Finding the strain along [001] under uniaxial stress that gives ZrO2 (I4_1/amd) a chosen minimum direct gap

Our task is to find the strain along [001] under uniaxial stress for which the minimum direct gap of ZrO2 (I4_1/amd) comes to 3.885 eV, allowing a deviation of 0.004 eV. The calculations are done with PBE in GPAW 26.7.0. Keep in mind that a different method, PBEsol, was used to relax the crystal structures before these calculations were done. The available settings are -2.25, -1.5, -0.75 and 0 %. Any answer therefore has to be one of these values.

A first run at 0 % returns 3.943 eV.

We started at the edge of the range of settings. That result was too high, which left only the settings on one side as candidates. Of these, −1.5 % came next, with a result of 3.887 eV.

That is close enough to the target of 3.885 eV, and no further runs were needed. In total the search took two runs.